# Tuning the mean nearest-neighbour distance of Mn2ZnCdTe4 (Cm) by biaxial strain in the (001) plane

We want the biaxial strain in the (001) plane at which Mn2ZnCdTe4 (Cm) has a mean nearest-neighbour distance of 2.6844 Å, with a tolerance of 0.0010 Å. Each run is a PBEsol calculation in Quantum ESPRESSO 7.5. Only the following settings can be used in a run: -2, -1, 0, +1 and +2 %.

Starting at 0 %, the calculation gives 2.6819 Å.

At this point the result is too low. It is known that stretching a crystal usually moves its atoms apart. Applying this, the next setting is +1 %, and the run gives 2.6886 Å. The search ends without a match. The target of 2.6844 Å lies between the results for the neighbouring settings 0 % and +1 %, but neither result is within the tolerance. The closer of the two is 0 %, with 2.6819 Å. A straight line between the two results reaches the target at about +0.4 %.